The question is at which biaxial strain in the (10-10) plane the minimum direct gap of MgZn5O6 (P31m) comes to 1.00 eV, within 0.01 eV. The runs use PBE in VASP. Calculations can be done at -1, 0, +1 and +2 % and at no other setting.

Run 1 is at 0 %. It gives 1.12 eV. The value so far is too high. A second run follows at +1 %, to see which way to go. Result: 1.06 eV. From the last two runs, a straight line puts the target at about +2.0 %. At +2 %, the closest setting, the run gives 1.00 eV. This matches 1.00 eV within the tolerance. The search stops after three runs.